**Finding a match for a given ionisation energy in films with (11-20) faces**

Which of these 13 films with (11-20) faces has an ionisation energy of 5.71 eV, within 0.10 eV? We calculate the ionisation energy one candidate at a time, using PBEsol in GPAW.

From earlier calculations, the band gap of every candidate is known. It is listed below.

```
candidate         crystal structure              film  band gap (eV)
MgGeAsP(11-20)                  R3m             8.0 Å           0.35
Al2AsP(11-20)                  P3m1             5.9 Å           1.03
Ca4Sb2Se(11-20)               P-6m2             5.0 Å           0.74
HgCdSe2(11-20)                 P3m1             6.5 Å           1.39
BaPbS2(11-20)                  R-3m             4.3 Å           2.52
Ge(11-20)                       R-3  12.3 Å, H-capped           0.28
Ba2PCl(11-20)                  R-3m             9.2 Å           1.15
Ga2SbAs(11-20)                  R3m             4.2 Å           1.22
CaGe2(11-20)                 P6_3mc             8.0 Å           0.39
Zn3BeSeS3(11-20)               P3m1             9.4 Å           2.49
LuF3(11-20)                   P-3m1             5.8 Å           5.83
Cs2PtC2(11-20)                P-3m1             5.6 Å           0.75
AlIn3N4(11-20)                 P3m1             3.4 Å           1.35
```

Guide for the choice: among films with (11-20) faces, a larger band gap has mostly come with a higher ionisation energy in earlier results.

The first run is on AlIn3N4(11-20). It gives 5.60 eV. Below target. Next candidate: Zn3BeSeS3(11-20), whose band gap is larger at 2.49 eV. Result: 5.82 eV. The last two results, on a straight line, point to a band gap of about 1.92 eV. HgCdSe2(11-20) (1.39 eV) is nearest and gives 5.69 eV. This is the crystal in question, and the search is done.